The aim is to find the pressure at which BeS (wurtzite) has an electronic permittivity of 5.607 (tolerance 0.020). Calculations were run with PBE in Quantum ESPRESSO. The available settings are limited to 0, 5, 10 and 20 GPa.

At 0 GPa, the starting point, the result is 5.255. An undershoot at the very first run, which used the outermost setting, leaves a single direction open. Moving one step in that direction, to 10 GPa, gives 5.429.

From a linear estimate the target should lie at roughly 20.2 GPa. The run is made at 20 GPa, the closest available setting, and returns 5.593. The value is accepted, being within the tolerance, and the search ends.